The question is at which biaxial strain in the (001) plane the density of Gd2O3 (C2/m) reaches 8.93 g/cm³, within 0.02 g/cm³. Calculations with PBEsol in VASP answer it. Runs are available only at the following settings: -3.6, -2.4, -1.2 and 0 %.

Starting at 0 % gives a value of 8.51 g/cm³. The value so far is too low. It is known that stretching a crystal usually lowers its density. The next setting is chosen on the side this points to. That setting is -1.2 %. It gives 8.65 g/cm³. A linear estimate from the last two runs puts the target near -3.6 %. The run is made at -3.6 %, the closest setting. The result is 8.93 g/cm³. This lies within the tolerance, and the search ends.